Screening crystals that contain bromine for a target density

Which of 14 crystals that contain bromine has a density of 6.5 g/cm³, within 0.2 g/cm³? We calculate the density one candidate at a time with PBEsol in GPAW. The candidates and their known mean atomic mass are listed below.

```
candidate            mean atomic mass (u)
Na3I2Br (P4/mmm)                       67
Cs2WI3Br3 (R3m)                       119
KBr (rock salt)                        60
RbPbI2Br (P4/mmm)                     125
Mg2GePBr3 (P4/mmm)                     56
Tl3Br2Cl (P-6m2)                      135
Ag2BrCl (Amm2)                         83
Cs2SnPbI4Br2 (Pmmm)                   126
Sr4GeBr4 (P-43m)                       83
H4BrN (P-43m)                          16
Cs2Pb2BrCl5 (Cmmm)                     94
RbBrO3 (R3m)                           43
MnH4BrClO2 (Cm)                        23
Ca6P3Br2Cl (P31m)                      44
```

The choice of candidates was guided by earlier results for crystals that contain bromine, in which a higher mean atomic mass mostly came with a higher density.

We begin with Na3I2Br, which gives 3.8 g/cm³. Since the result lies below the target, we turn to a crystal with a higher mean atomic mass, namely Tl3Br2Cl (135 u), which yields 6.7 g/cm³. Since this result lies within the tolerance, the crystal is the one sought, and no further candidates were needed.